# Share of In replaced by Al needed to reach a target lattice parameter a in GaIn3O6 (R3)

The task is to find the share of In replaced by Al at which GaIn3O6 (R3) has a lattice parameter a of 5.2193 Å, to within 0.0300 Å. The calculations use PBEsol in Quantum ESPRESSO. Calculations are available only at the following settings: 0, 33.3, 66.7 and 100 %.

We begin at 100 %, where the calculation gives 4.8246 Å.

Run one used an extreme setting and fell short of the target. With only one direction left to try, 33.3 % came next and gave 5.2320 Å.

This meets the target within the tolerance, and the search stops after two runs.